# Choice of a crystal with a prescribed formation energy from crystals that contain iodine

Among 12 crystals that contain iodine, one with a formation energy of −0.9422 eV/atom, within 0.0600 eV/atom, was sought by calculating candidates in sequence with VASP 6.6.1 and PBEsol. For each candidate, the mean nearest-neighbour distance was already available from earlier calculations. These values are as follows.

```
candidate       structure  mean nearest-neighbour distance (Å)
CsBaI3               Pnma                                3.494
Rb2Au6P2IBr          P3m1                                2.582
SrIF             P6_3/mmc                                2.779
CsRbICl              P4mm                                3.384
Ag4IBr3             Pm-3m                                2.880
PbICl        half-Heusler                                3.203
Ag2HIO               Pnma                                1.824
Mg3CdI2N2            Cmm2                                2.266
KAu3IN               P3m1                                2.391
CsSbI4               Cmmm                                3.112
Cs6I4O               R-3c                                3.222
InI                  Cmcm                                3.206
```

Among crystals that contain iodine, a larger mean nearest-neighbour distance has mostly gone with a lower formation energy in earlier results. This guided the choice of candidates. I began with Rb2Au6P2IBr, which gave −0.2757 eV/atom. To bring the value down, I chose Ag4IBr3, whose mean nearest-neighbour distance is larger at 2.880 Å. Its result was −0.3593 eV/atom. The value was too high. Cs6I4O has a larger mean nearest-neighbour distance (3.222 Å) and gave −1.5580 eV/atom. From the last two results, a linear estimate pointed to a mean nearest-neighbour distance of about 3.046 Å. Among the remaining candidates, CsSbI4 was closest, with 3.112 Å, and its result was −0.8652 eV/atom. I estimated the required mean nearest-neighbour distance at about 3.124 Å with a straight line through the last two points. PbICl, at 3.203 Å, was the closest match left and gave −0.9112 eV/atom. The calculation for PbICl gave −0.9112 eV/atom, which meets the target of −0.9422 eV/atom.